**Finding the wanted ionisation energy among films with (110) faces**

Using LDA in GPAW, we calculate the ionisation energy of 11 films with (110) faces one at a time until one lies within 0.10 eV of 7.07 eV. Previous calculations provide the band gap of each candidate. The table lists them.

```
candidate      crystal structure                     film  band gap (eV)
CaF2(110)               fluorite                   15.1 Å           5.94
InP(110)                       –   12 Å, P at the surface           1.03
Pb2SeS(110)               P4/mmm                    6.0 Å           1.27
ZrHfO4(110)               I4_1/a                    5.3 Å           2.79
Si2N2O(110)               Cmc2_1                   14.0 Å           3.73
BaS(110)               rock salt                    4.4 Å           2.45
PbTe(110)              rock salt                    4.5 Å           0.94
GaP(110)             zinc blende                   11.5 Å           0.99
KNa2AgH4(110)                  –  10 Å, Ag at the surface           0.96
CdSe(110)              rock salt                    4.0 Å           0.65
CsTl2Cl3(110)                  –   8 Å, Tl at the surface           2.14
```

For films with (110) faces, earlier results link a larger band gap to a higher ionisation energy in most cases. The choice of candidates follows this rule.

The first candidate is Si2N2O(110). Its ionisation energy comes out as 6.96 eV. We need a higher value and therefore a larger band gap. The next candidate, CaF2(110) (5.94 eV), yields 7.01 eV. This is the crystal the search was looking for.